In this exercise we ask at which biaxial strain in the (0001) plane the volume per atom of Y4Zr3HfO14 (R-3m) reaches 12.43 Å³, within 0.05 Å³. We answer it with PBEsol calculations in Quantum ESPRESSO. Keep in mind that results can be obtained for -3, -1.5, 0, +1.5 and +3 % only, so those are the settings we can check.

We start at -1.5 %. The result is 12.64 Å³. With the result too high, we use a piece of physics: stretching a crystal usually gives it more volume. That puts the next setting at -3 %, and the calculation gives 12.41 Å³. The result falls within the tolerance, so the search is finished after two runs.